Which strain along [11-20] under uniaxial stress gives Ba10Br4N5Cl (R-3m) the mean nearest-neighbour distance we want?

For Ba10Br4N5Cl (R-3m), which strain along [11-20] under uniaxial stress gives a mean nearest-neighbour distance of 2.9102 Å, within 0.0010 Å? I find out by running PET-OMAD-S calculations in UPET. Keep in mind that the calculations cover just 0, +0.75, +1.5 and +2.25 %. Values in between were not computed.

My first run, at 0 %, gives 2.9283 Å. Too high on the first run, at a setting that cannot be pushed further: so the remaining candidates all lie on one side. The next run uses +0.75 % and gives 2.9186 Å. Drawing a straight line through the last two results, I expect the target near +1.40 %. I run the closest available setting, +1.5 %, and get 2.9105 Å. That is close enough to 2.9102 Å, and the search ends.